# Finding the biaxial strain in the (100) plane that gives CoPdPt2Si4 (Pm) a chosen density

Using UPET with PET-OMat-S, we search for the biaxial strain in the (100) plane at which the density of CoPdPt2Si4 (Pm) equals 9.57 g/cm³ within 0.02 g/cm³. The runs are restricted to -2, -1, 0, +1 and +2 %, and no other settings can be used.

A first run at 0 % yields 9.67 g/cm³. The value so far is too high. Since stretching a crystal usually lowers its density, the next setting should be +1 %, which gives 9.57 g/cm³. The target of 9.57 g/cm³ is met within the tolerance, and the search ends here.